Which biaxial strain in the (11-20) plane gives Y (hcp) a Drude plasma energy of 4.040 eV, within 0.010 eV? Runs with PBEsol in the unnamed plane-wave code settle it. Calculations can be done at -1.5, -0.75, 0, +0.75 and +1.5 % and at no other setting.

At 0 % the result is 4.121 eV. The value is above the target. With one run the direction is unknown, so a second run follows at −1.5 %. It gives 4.246 eV. A straight line through the last two runs reaches the target at about +0.97 %. The nearest available setting is +0.75 %, which gives 4.046 eV. This is within the tolerance of the target, so the search ends.